## Which of the crystals of space group Cm has the maximum zone-centre phonon frequency without LO shift we want?

Among 12 crystals of space group Cm, we want one whose maximum zone-centre phonon frequency without LO shift comes to 269 cm⁻¹, within 20 cm⁻¹. The calculations use MACE-MPA-0 in MACE, one candidate at a time.

Before we start, it helps to look at the bulk modulus of each candidate. These values come from earlier calculations:

| candidate | bulk modulus (GPa) |
|---|---|
| Si3Ge2Sn3C4 | 98.9 |
| HfTaNbN3 | 320.7 |
| GaCd2CuSe4 | 43.8 |
| Ta3W3C5 | 276.1 |
| Zn4Cd2Te3S3 | 45.1 |
| Al3Ga4As7 | 72.9 |
| TaNbAl2O8 | 167.2 |
| Pd3Rh3Bi5Sb | 95.9 |
| YGaN2 | 103.8 |
| CoNi3Pt2 | 216.7 |
| Zn5CoO6 | 130.6 |
| NiCu4Ag | 130.2 |

Earlier results for crystals of space group Cm show that those with a higher bulk modulus mostly have a higher maximum zone-centre phonon frequency without LO shift. We use this to guide our choice.

Our first candidate, Ta3W3C5, gives 643 cm⁻¹. Too high. So we look for a lower bulk modulus and choose Zn5CoO6, at 130.6 GPa. Its result is 502 cm⁻¹. The value is above the target. We move to a lower bulk modulus and pick Zn4Cd2Te3S3, with 45.1 GPa, which gives 268 cm⁻¹. So this is the crystal we were looking for, and the search stops here after three runs.